Picking a crystal from crystals that contain nitrogen by its elastic constant C33

Target: an elastic constant C33 of 527.6 GPa, with a tolerance of 20.0 GPa. Candidates: 12 crystals that contain nitrogen. Each is calculated in turn with PET-OMAD-S in UPET 0.3.1. We start from the formation energy of each candidate, known from earlier calculations:

| candidate | formation energy (eV/atom) |
|---|---|
| Ta2VN3 (P-6) | −1.22 |
| BaLi4N2 (I4_1/amd) | −0.46 |
| Hf2Nb3N5 (R-3m) | −1.48 |
| ZrHf2TaN4 (R-3m) | −1.75 |
| Zr2NbCN2 (I4mm) | −1.42 |
| Cu4BN2Cl (P4/mmm) | 0.10 |
| ScAlInN3 (P-3m1) | −1.02 |
| Ti3MoN4 (P-6m2) | −1.50 |
| Zr3HfN4 (P-6m2) | −1.93 |
| Zr2NbCN2 (P3m1) | −1.49 |
| KN3 (R-3m) | −0.25 |
| CaSiBN (P4/nmm) | −0.67 |

We choose candidates with one rule in mind: in earlier results for crystals that contain nitrogen, those with a higher formation energy mostly had a lower elastic constant C33.

The first candidate is Cu4BN2Cl, with an elastic constant C33 of 170.0 GPa. The result is below the target, which points to a crystal with a lower formation energy. For ScAlInN3, with a formation energy of −1.02 eV/atom, the value obtained is 439.6 GPa. Drawing a straight line through the two latest results gives a formation energy of about −1.39 eV/atom. We take Zr2NbCN2 (I4mm), at −1.42 eV/atom the closest of those left, and get 515.1 GPa. This crystal meets the target, and the search ends after three runs.